### A search for a target minimum direct gap of KMgSb (P4/nmm) by adjusting the biaxial strain in the (110) plane

The question here is which biaxial strain in the (110) plane brings the minimum direct gap of KMgSb (P4/nmm) to 1.90 eV within 0.01 eV. It is answered with HSE06@PBE calculations in GPAW 26.7.0. The crystal structures had been relaxed with LDA before these calculations. At settings other than -4.5, -3, -1.5 and 0 %, no runs could be done.

The first run, at -1.5 %, gives 1.93 eV. This is too high, and one run does not show which way to go, so a second run is made at -4.5 %. It gives 1.86 eV.

A linear estimate based on the last two runs points to about -2.8 %. We therefore run at -3 %, the closest available setting, and obtain 1.90 eV. This is within the tolerance, so the search ended after three runs.

All of these runs are collected in the following table in the order they were carried out.

```
strain (%)  minimum direct gap (eV)
-1.5                           1.93
-4.5                           1.86
-3                             1.90
```